For ZnH2O2 (P-3m1), the aim is a minimum direct gap of 2.95 eV, within 0.01 eV, and the number of layers needed for it is sought through calculations with r2SCAN+D3(BJ) in the unnamed plane-wave code. Runs could be performed at 1, 2, 3 and 4 layers and at no other settings.

The search begins at 4 layers, which gives 3.04 eV.
With the first run placed at the extreme end of the range and its result too high, the search could only move in one direction. 2 layers was therefore tried next, giving 3.00 eV.
Further along, at 1 layer, the value becomes 2.94 eV, the previous step having been too short.
Since this is within the tolerance of the target value, the search was complete after three runs.